# Searching among crystals that contain silicon for a chosen transverse speed of sound

Among 15 crystals that contain silicon, I looked for one with a transverse speed of sound of 4.4 km/s within 0.1 km/s, calculating the transverse speed of sound with SevenNet-0 in SevenNet for one candidate at a time.

The following table gives the previously calculated mean nearest-neighbour distance for each candidate.

\begin{tabular}{lr}
\hline
candidate & mean nearest-neighbour distance (Å) \\
\hline
Li2Al2Si3GeO12 (P1) & 1.713 \\
K2SiSnCO7 (P2\_1/m) & 1.717 \\
Pd3RuSi8 (Pm-3m) & 2.445 \\
Ni6Pt2Si7Ge (Pm) & 2.332 \\
Cd2SiGeO6 (R3) & 1.912 \\
Si2Sn2C (R3m) & 2.268 \\
Si5Ge3SnC3 (Cm) & 2.052 \\
Si2GeSn3S12 (P1) & 2.245 \\
HfSiGePbO8 (P-1) & 1.884 \\
TiSiO4 (I4\_1md) & 1.800 \\
AlRu2Si (P4/mmm) & 2.555 \\
NbMoSiC (P-6m2) & 2.297 \\
CdSi2SnO7 (C2) & 1.732 \\
Si5GeSn2 (P-42m) & 2.442 \\
Y2SiGeO7 (Cm) & 1.796 \\
\hline
\end{tabular}

The choice of candidates was guided by earlier results for crystals that contain silicon, in which a larger mean nearest-neighbour distance was mostly accompanied by a lower transverse speed of sound. The first candidate was Si5GeSn2, for which I obtained a transverse speed of sound of 2.6 km/s. The value falls short of the target. I therefore chose a candidate with a smaller mean nearest-neighbour distance, namely Cd2SiGeO6 (1.912 Å), and obtained 2.7 km/s. That is too low. Moving to a smaller mean nearest-neighbour distance, I calculated Li2Al2Si3GeO12, whose mean nearest-neighbour distance is 1.713 Å, and found 4.4 km/s. This agrees with 4.4 km/s within the tolerance, so no further candidates needed to be examined.